We want to find the biaxial strain in the (100) plane at which TiO2 (Pnma) has a minimum direct gap of 3.02 eV, give or take 0.01 eV. To get there we run r2SCAN calculations in the unnamed code. The settings we can run are -1.2, 0, +1.2 and +2.4 %, and those are the only ones available to us.

At 0 %, our first calculation comes out at 3.08 eV. That is too high, and from one run we can't tell which way to go. So we try +2.4 % as well, which gives 2.97 eV. Putting a straight line through the last two results puts the target at roughly +1.3 %. The closest setting is +1.2 %, and there we get 3.03 eV. This result is close enough to the target of 3.02 eV, which ends the search.